Using PBE in Elk, we calculate the minimum direct gap of 11 crystals that contain magnesium one at a time until one comes to 2.040 eV, within 0.200 eV. Before these calculations, the structures were relaxed with a different method, PBEsol.

The table below lists the known mean atomic mass of each candidate.

| candidate | structure | mean atomic mass (u) |
|---|---|---|
| Mg2SeS | P-4m2 | 39.91 |
| NaMgHBr2 | Pmmm | 41.62 |
| KMgF3 | cubic perovskite | 24.08 |
| MgZnO2 | R-3m | 30.42 |
| MgSnO3 | cubic perovskite | 38.20 |
| KMgH3 | cubic perovskite | 13.29 |
| Mg3As2 | P-3m1 | 44.55 |
| Mg3ZnO4 | Pm-3m | 25.29 |
| MgF2 | rutile | 20.77 |
| Mg2SO | P4/mmm | 24.17 |
| MgTe | wurtzite | 75.95 |

Earlier results for crystals that contain magnesium show that those with a higher mean atomic mass mostly have a smaller minimum direct gap, and we use this to guide the choice. For the first candidate, Mg2SO, the calculation gives 3.209 eV. The value is too high. MgZnO2 has a higher mean atomic mass, namely 30.42 u, so it comes next, giving 2.993 eV. Too high, so we move to a higher mean atomic mass and try MgSnO3 (38.20 u). Its result is 2.138 eV. The value agrees with the target within the tolerance, and the search is complete after three runs.